Goal: a shortest interatomic distance of 2.737 Å ± 0.002 Å for CuAu (P4/mmm), by varying the biaxial strain in the plane normal to [001]. Calculations: PBE, the unnamed code. The calculations can be run at -3.08, -1.4, -0.44, 0 and +1.86 % and at no other setting.

First, at 0 %, the result is 2.727 Å. Too low, and one run shows no direction, so a second run follows at +1.86 %: 2.715 Å. A straight line through the last two runs reaches the target near -1.55 %. The nearest available setting, -1.4 %, gives 2.736 Å. The target of 2.737 Å is met within the tolerance, and the search stops here.